Calculations with PBEsol in VASP 6.6.1 were used to locate the strain along [001] under uniaxial stress at which the density of V2W3 (C2/m) came to 14.666 g/cm³, within 0.008 g/cm³. Only the settings 0, +1.2, +2.4 and +3.6 % were available for the calculations.

The search began at 0 %, which gave 14.828 g/cm³. The value obtained so far was too high. Since stretching a crystal usually lowers its density, the search moved to +2.4 %, which gave 14.722 g/cm³. A straight line through the last two runs reached the target at about +3.7 %. The nearest available setting, +3.6 %, gave 14.664 g/cm³. The target of 14.666 g/cm³ was thus met within the tolerance, and no further runs were made.